### Matching a required density within crystals that contain iron

I ask which of 15 crystals that contain iron has a density of 12.082 g/cm³, within 0.300 g/cm³, and calculate the density for one candidate at a time with EAM in LAMMPS.

I list the candidates with their mean atomic mass, which is known in advance.

```
candidate,structure,mean atomic mass (u)
FeAu3,Cu3Au type,161.7
Fe6CoNi5,P4/mmm,57.3
FeCoPt2,P4/mmm,126.2
FeCo4Pd,Cm,66.3
Fe7W,Im-3m,71.8
Fe4Ni,C2/m,56.4
Fe3Ni,Cmmm,56.6
Fe3CoPt2,P3m1,102.8
Fe2Ni3Pt3,Pmm2,109.1
FeMo,P4/mmm,75.9
Fe3NiPdPt,P3m1,88.0
Fe6CoPd,Amm2,62.6
FeNi3Pt,I4mm,85.4
Fe2CoPt,Pmm2,91.4
Fe3Pd,R-3m,68.5
```

The choice is guided by a trend seen earlier for crystals that contain iron. Where the mean atomic mass is higher, the density is mostly higher as well.

Beginning with FeCo4Pd, I get 9.276 g/cm³. The result stays under the target, so the next candidate should have a higher mean atomic mass. For Fe2CoPt, with 91.4 u, I get 12.775 g/cm³. On a straight line through the last two results the target lies at a mean atomic mass of about 86.4 u, so I go to FeNi3Pt, which comes nearest among the rest at 85.4 u. It yields 12.271 g/cm³. The search is complete after three runs, since this is the crystal sought.